This section determines, by PBEsol calculations in GPAW, the pressure for which the band gap of Sr2ZrHfO6 (Pmm2) is 3.589 eV, within 0.006 eV. The setting can take only the values 0, 3, 6, 9 and 12 GPa, and no others are available for calculation.

Starting at 0 GPa, the calculation gives 3.481 eV.

The value from the first run was too low, and that run already used an extreme setting. So the search can only go one way. 3 GPa comes next and gives 3.514 eV.

A straight line through the last two runs reaches the target at about 9.8 GPa. The nearest available setting, 9 GPa, gives 3.568 eV.

The straight line through the two most recent points crosses the target at about 11.3 GPa. A run at 12 GPa, the nearest available setting, gives 3.592 eV.

This satisfies the tolerance. In total the search comprised four runs.